Mean nearest-neighbour distance of TiTaVSi6 (P2) as a function of biaxial strain in the (100) plane

Task: find the biaxial strain in the (100) plane at which the mean nearest-neighbour distance of TiTaVSi6 (P2) reaches 2.4950 Å, within 0.0030 Å. Calculations with r2SCAN in VASP. Runs are available only at -1, 0, +1 and +2 %.

The first calculation, at +2 %, gives 2.5558 Å. Because stretching a crystal usually moves its atoms apart, a value that is too high calls for a step toward 0 %. Run at 0 %: 2.5142 Å. A line through the last two results gives about -0.9 %. Nearest setting is -1 %, result 2.4935 Å. That meets the tolerance. No further runs needed.